# A screen of crystals of space group P4/mmm by shear modulus

This page records a search among 15 crystals of space group P4/mmm for a shear modulus of 33.3 GPa (tolerance 2.0 GPa). Each candidate was calculated individually with PET-OMat-S as implemented in UPET. The table below gives, for each candidate, the mean nearest-neighbour distance obtained in earlier calculations.

| candidate | mean nearest-neighbour distance (Å) |
|---|---|
| Cu3Ru | 2.56 |
| Ta2VMo3 | 2.74 |
| Al4CoNi2Ag | 2.53 |
| V2FeAu | 2.46 |
| Sn3PbSeS3 | 2.97 |
| Cs2GePbI6 | 3.30 |
| LuGa2Pt | 2.89 |
| Sc3AlCu2 | 2.82 |
| Al3Ni12Hg | 2.51 |
| Al4Ni2AgIr | 2.59 |
| Al2CoPt | 2.55 |
| InAg6Sn | 3.00 |
| FeNiSi4 | 2.32 |
| ZrCoSi2 | 2.72 |
| CsBe4P3 | 2.37 |

For crystals of space group P4/mmm, earlier results indicate that the shear modulus is mostly lower where the mean nearest-neighbour distance is larger. The choice of candidates follows this tendency.

1. Starting with Sn3PbSeS3, the result is 24.6 GPa.
2. The next candidate is Sc3AlCu2, selected for its smaller mean nearest-neighbour distance of 2.82 Å, since the previous value was too low. Its result is 40.1 GPa.
3. The last two results define a straight line. It reaches the target at a mean nearest-neighbour distance of about 2.89 Å. Among those left, LuGa2Pt is closest, at 2.89 Å, and gives 35.2 GPa.

This crystal meets the target within the tolerance and is the one sought.